Below, the share of S replaced by Se is varied for PtS (P4_2/m) until its mean nearest-neighbour distance lies within 0.002 Å of 2.359 Å. The calculations were done in VASP with PBEsol. Results can be looked up for the settings 0, 12.5, 50, 75 and 100 %, but not for any intermediate setting.

We start at 12.5 %, which gives 2.315 Å.

That is too low, and one run alone does not show which way to go, so a second run is made at 75 %. It gives 2.365 Å.

The runs at 12.5 % and 75 % fall on either side of the target. A run at 50 %, in between, gives 2.360 Å.

The result lies within the tolerance, and no further runs are needed.